Among 9 crystals of space group I2_12_12_1 that contain tin, we seek a crystal whose lattice parameter b equals 5.694 Å to within 0.020 Å. Candidates are calculated one after the other with r2SCAN, using the unnamed code. The mean atomic mass of each candidate is already known and is listed in the following table.

\begin{tabular}{lr}
\hline
candidate & mean atomic mass (u) \\
\hline
Si3Ge4Sn & 62 \\
CdSnAsP & 84 \\
SiGe2Sn & 73 \\
ZnSnSbP & 84 \\
ZnSnBiP & 106 \\
SiGe2SnC4 & 43 \\
SnSeS & 77 \\
ZnSnAsP & 72 \\
MgSnAsP & 62 \\
\hline
\end{tabular}

Among crystals of space group I2_12_12_1 that contain tin, a higher mean atomic mass has mostly gone with a larger lattice parameter b in earlier results, and the choice is made accordingly.

1. Starting with SiGe2Sn, one obtains 5.848 Å.
2. The value lies above the target. Choosing a lower mean atomic mass, the next candidate is ZnSnAsP at 72 u, giving 5.764 Å.
3. This is too high, so a crystal with a lower mean atomic mass is taken next: Si3Ge4Sn, with a mean atomic mass of 62 u. It gives 5.692 Å.

The crystal thus meets the target of 5.694 Å, and no further candidate is examined.